Exercise: adjusting the biaxial strain in the (001) plane to set the density of TiSi2C3 (I-4m2)

For TiSi2C3 (I-4m2), which biaxial strain in the (001) plane gives a density of 3.526 g/cm³, to within 0.008 g/cm³? Calculations with r2SCAN, run in the unnamed plane-wave code, will tell us. Calculations are possible at -2, -1, 0, +1 and +2 %, but not at any setting in between.

Starting at 0 %, we obtain 3.443 g/cm³.

The current value is too low, and stretching a crystal usually lowers its density. This points towards −2 %, where the result is 3.531 g/cm³.

This is within the tolerance, so the search stops here.

For exactly 3.526 g/cm³, interpolation between the runs gives about −1.89 %.